### Which share of Ge replaced by Si puts the formation energy of Ge2N2O (Cmc2_1) where we want it

To find the share of Ge replaced by Si that brings the formation energy of Ge2N2O (Cmc2_1) to -0.5281 eV/atom (within 0.0600 eV/atom), I ran a series of PBEsol calculations with CP2K. The settings available are 0, 25, 50, 75 and 100 %. No other values can be run.

Starting at 75 %, the run gives -1.4215 eV/atom.
This falls short of the target. To find out which way to move, the next run is at 25 %, and it comes out at -0.8366 eV/atom.
The direction was right, but the change was too small. Going further, to 0 %, gives -0.5459 eV/atom.
The result is within the tolerance around the target, which ends the search after three runs.